### Crystals of space group Pmn2_1: search for a given minimum direct gap

To find which of 9 crystals of space group Pmn2_1 reaches a minimum direct gap of 2.3 eV within 0.1 eV, we ran PBE calculations in CP2K, one candidate at a time. From earlier calculations we had the following values of formation energy for the candidates.

| candidate | formation energy (eV/atom) |
|---|---|
| AlGaO3 | −2.27 |
| Sc2TiPbO6 | −2.81 |
| MgAu2SiS4 | −0.52 |
| Li2MgSiS4 | −1.18 |
| Al2SbAs | −0.32 |
| LaTaO4 | −3.09 |
| ScTaO4 | −3.18 |
| HfWO5 | −2.71 |
| HfTiO4 | −3.26 |

Among crystals of space group Pmn2_1, a higher formation energy had mostly gone with a smaller minimum direct gap in earlier results, and we chose candidates accordingly.

A first calculation for HfWO5 gave 1.1 eV. The result fell short of the target, so we went to HfTiO4, whose formation energy of −3.26 eV/atom is lower. It gave 3.4 eV. The last two results, on a straight line, pointed to a formation energy of about −3.00 eV/atom. Among those left, LaTaO4 (−3.09 eV/atom) was nearest. Its result was 4.3 eV. Against the rule of thumb, LaTaO4 took the result further from the target. The formation energy alone did not decide it, and we continued. Since the result was too high, we chose Sc2TiPbO6, with a higher formation energy (−2.81 eV/atom). Its result was 2.2 eV. This crystal met 2.3 eV, which ended the search after four runs.